The density of In3Ni2 (P-3m1) should come to 8.828 g/cm³, within 0.060 g/cm³. I searched for the pressure that does this, using PBE in CP2K. We can only run it at 0, 4, 8 and 16 GPa.

I began with a run at 16 GPa. It came out at 9.434 g/cm³. We are too high at this point. It is known that pressure raises the density. That points to 8 GPa, which gives 8.942 g/cm³. That went the right way, but not far enough. Next was 4 GPa, further on. It gave 8.655 g/cm³. Neither 4 GPa nor 8 GPa is within the tolerance, though 8.828 g/cm³ lies between their results. They are neighbours, so nothing is left to try. The nearer one is 8 GPa, at 8.942 g/cm³. A linear estimate gives about 6.4 GPa.